Among 8 films that contain oxygen, we look for one whose electron affinity comes to 0.96 eV within 0.20 eV, calculating the electron affinity with vdW-DF-C09 in SIESTA 5.4.2 for one candidate after another. The geometries on which these values rest were obtained earlier by relaxation with r2SCAN.

The band gap of each candidate is already known from earlier calculations and is listed in the following table.

```
candidate	crystal structure	film	band gap (eV)
HfSiO4(110)	I4_1/amd	7.0 Å	4.23
SrHfO3(100)	Pnma	5.8 Å	3.35
LiInSi2O6(001)	C2/c	7.6 Å	1.41
TaAlO4(110)	I4_1md	9.2 Å	2.90
MgO(11-20)	wurtzite	5.0 Å	2.82
HfSnO4(010)	Pnc2	9.8 Å	2.33
Y2HfO5(001)	Cmcm	10.8 Å	3.39
CaLaAlO4(100)	I4mm	3.7 Å	3.61
```

Earlier results for films that contain oxygen show that those with a larger band gap mostly have a smaller electron affinity. This guides the choice among the candidates.

The search starts with MgO(11-20), and the result is 2.32 eV. To bring the result down, a crystal with a larger band gap is chosen, namely Y2HfO5(001) at 3.39 eV, and it yields 1.07 eV. This meets the target 0.96 eV within the tolerance, and the search among the crystals concludes after two runs.